We want the biaxial strain in the (001) plane at which Sc2Si2O7 (C2/m) has a volume per atom of 11.96 Å³. A tolerance of 0.02 Å³ is allowed. The runs use PBE in Quantum ESPRESSO. The setting is limited to a fixed set. It can take 0, +1, +2 and +3 %, and nothing in between.

The search begins at +3 %, where the value is 12.14 Å³. So far the value is too high. Physics helps here: stretching a crystal usually gives it more volume. The next run therefore uses +1 % and gives 11.91 Å³. The runs at +1 % and +3 % lie on opposite sides of the target. A setting between them, +2 %, gives 12.03 Å³. The neighbours +1 % and +2 % enclose the target of 11.96 Å³. Still, neither result is within the tolerance. The best available setting is +1 %, with 11.91 Å³. A linear estimate places the target at roughly +1.4 %.

Below are all the runs from above. They appear in the order in which they were made.

```
strain (%)  volume per atom (Å³)
3                          12.14
1                          11.91
2                          12.03
```